A crystal with a chosen density among crystals of three elements

Which of 12 crystals of three elements has a density of 7.64 g/cm³, within 0.20 g/cm³? The density is calculated for one candidate at a time with vdW-DF-cx in VASP. Each candidate's mean atomic mass is already available, as listed here.

| candidate | structure | mean atomic mass (u) |
|---|---|---|
| ZrNCl | R-3m | 47 |
| Hg2PbP2 | P-4m2 | 134 |
| NiPdGe2 | P2_1/m | 78 |
| VWC | P3m1 | 82 |
| Al3InAs4 | Amm2 | 62 |
| Si5Ge6Sn | Cm | 58 |
| YGaN2 | P3m1 | 47 |
| Sn2PbP2 | P-4m2 | 101 |
| TiTaN2 | P-6m2 | 64 |
| TaMoSe4 | P-6m2 | 99 |
| MnCo2Si | Heusler | 50 |
| AlWO4 | Cmmm | 46 |

Among crystals of three elements, a higher mean atomic mass has mostly gone with a higher density in earlier results, and the search uses this.

The first candidate is TiTaN2, with a density of 10.45 g/cm³.

To lower the result, we choose AlWO4, whose mean atomic mass of 46 u is lower. The calculation gives 7.61 g/cm³.

With a value this close to the target of 7.64 g/cm³, this crystal is the answer, found after two runs.